## The density of HfPtGe (half-Heusler) and the strain along [001] under uniaxial stress needed to reach a given value

The question for HfPtGe (half-Heusler) is this: at which strain along [001] under uniaxial stress does its density come to 12.794 g/cm³, within 0.004 g/cm³? Calculations with r2SCAN in VASP will tell us. Here the choice is limited: a run can be performed at 0, +0.8, +1.6 and +2.4 %, and at no other setting.

The search opens with a run at +1.6 %, which gives 12.821 g/cm³.

We know that stretching a crystal usually lowers its density. With the current value too high, this points us toward +2.4 %, and the run there gives 12.793 g/cm³. This meets the target of 12.794 g/cm³ within the tolerance, which brings the search to an end.